Using PET-OMAD-S in UPET, I calculate the longitudinal speed of sound of 10 crystals of three elements one at a time until one reaches 6.801 km/s within 0.200 km/s.

The table gives the mean nearest-neighbour distance of each candidate, taken from earlier calculations.

| candidate | mean nearest-neighbour distance (Å) |
|---|---|
| Zn4Te3S (P-43m) | 2.4693 |
| AlPSe4 (I-4) | 2.2597 |
| BaSrCl4 (P4/mmm) | 3.0354 |
| NaAgCl2 (P-3m1) | 2.7555 |
| La3PbS4 (Pm-3m) | 2.9182 |
| MgHgS2 (P6_3mc) | 2.4731 |
| TaSi5C6 (R3) | 1.9079 |
| Si10Ge5Sn (P1) | 2.3754 |
| Nb2Ge3C5 (R3m) | 2.0108 |
| Zr2TiB6 (R-3m) | 2.0059 |

The choice follows what earlier results show for crystals of three elements, namely that the longitudinal speed of sound tends to fall as the mean nearest-neighbour distance rises.

1. I start with MgHgS2, which gives 3.926 km/s.
2. Since this falls short, the next candidate should have a smaller mean nearest-neighbour distance. I choose Nb2Ge3C5, at 2.0108 Å, and get 6.857 km/s.

With this crystal the search is complete after two runs.